Search over 9 crystals that contain silicon. Target mean nearest-neighbour distance: 2.42 Å within 0.03 Å. Each candidate is a separate r2SCAN calculation in VASP.

The mean atomic mass is already known for every candidate:

| candidate | structure | mean atomic mass (u) |
|---|---|---|
| WMoSi4 | Cmme | 65.4 |
| MoSi2 | P6_422 | 50.7 |
| Mg2SiSnN4 | C2 | 31.4 |
| Si3SnC4 | P-43m | 31.4 |
| Pd8SiGe3 | Pmm2 | 91.4 |
| W3Si5Ge | Cm | 85.0 |
| NbPdW2Si5 | Cm | 78.6 |
| Y2Si2O7 | C2/m | 31.5 |
| SiSn3O8 | P2 | 42.7 |

Guide for this search: among crystals that contain silicon, those with a higher mean atomic mass mostly have a larger mean nearest-neighbour distance. This comes from earlier results.

The first candidate is NbPdW2Si5. Its mean nearest-neighbour distance comes out as 2.58 Å. That is too high. Next comes a crystal with a lower mean atomic mass: MoSi2, at 50.7 u. It gives 2.56 Å. Too high. So the next pick has a lower mean atomic mass. Y2Si2O7, with 31.5 u, gives 1.74 Å. A straight line through the last two results puts the target at a mean atomic mass of about 47.4 u. SiSn3O8 comes nearest among those left, at 42.7 u. It gives 1.90 Å. Search closed with no hit. Lower bound on mean atomic mass: 42.7 u. Upper bound: 50.7 u. Both come from the results so far and the rule behind the search. The untried candidates all lie outside these bounds. Nearest result: MoSi2, 2.56 Å.